At which biaxial strain in the (100) plane does the mean nearest-neighbour distance of NbVO4 (Cmmm) reach 1.990 Å, within 0.002 Å? Calculations with PBE in VASP answer this. Runs could be performed at -2, -1, 0, +1 and +2 % and at no other settings.

A first calculation at 0 % gives 2.000 Å. Here the value was too high, and stretching a crystal usually moves its atoms apart. The next setting chosen on that basis was -1 %, giving 1.989 Å. The result falls within the tolerance, which concluded the search. Interpolating between the runs places the exact value of 1.990 Å at about -0.91 %.